Searching crystals of space group Fm-3m for a target volume per atom

Target: a volume per atom of 12.411 Å³, within 0.200 Å³. Candidates: 12 crystals of space group Fm-3m. I calculate them one by one with rSCAN, in VASP. The mean atomic mass of each candidate is already known:

| candidate | mean atomic mass (u) |
|---|---|
| Rb2NbSbO6 | 48.16 |
| ScB12 | 13.44 |
| Fe3Sn | 71.56 |
| Cs2SnI6 | 127.33 |
| Ba2TiSnO6 | 53.72 |
| Na2NbVO6 | 28.58 |
| LiRePb2O6 | 70.35 |
| V3Mo | 62.19 |
| NaLaTi2O6 | 35.36 |
| YB12 | 16.82 |
| NaLaHf2O6 | 61.49 |
| BaSrTi2O6 | 41.67 |

Earlier results for crystals of space group Fm-3m show that those with a higher mean atomic mass mostly have a larger volume per atom. I use this to choose candidates.

1. Starting with Cs2SnI6: 46.121 Å³.
2. That is above the target. Next is Na2NbVO6, with a lower mean atomic mass of 28.58 u. Result: 11.387 Å³.
3. A linear estimate gives a mean atomic mass of about 31.49 u. Among the remaining candidates, NaLaTi2O6 is closest with 35.36 u. It gives 11.649 Å³.
4. Below target. The next choice is Rb2NbSbO6, with a higher mean atomic mass of 48.16 u, giving 13.156 Å³.
5. The last two results, joined by a straight line, point to a mean atomic mass of about 41.83 u. I pick BaSrTi2O6, at 41.67 u, and get 12.344 Å³.

This is the crystal I was looking for.